Calculations at the r2SCAN level in the unnamed plane-wave code were used to locate the biaxial strain in the (110) plane at which LiCl (rock salt) attains a maximum zone-centre phonon frequency without LO shift of 187.02 cm⁻¹, to within 1.00 cm⁻¹. Runs can be carried out only at 0, +1.5, +3 and +4.5 %, with no intermediate settings.

We began at 0 %, which yields 193.12 cm⁻¹. With the first run placed at one end of the range of settings and its result too high, all remaining candidates lie on a single side. Among them, +3 % comes next, and it gives 180.24 cm⁻¹.

The linear estimate based on the last two runs is about +1.4 %, and the closest setting that can be used, +1.5 %, gives 187.43 cm⁻¹. This value is within the tolerance, so the search ends after three runs.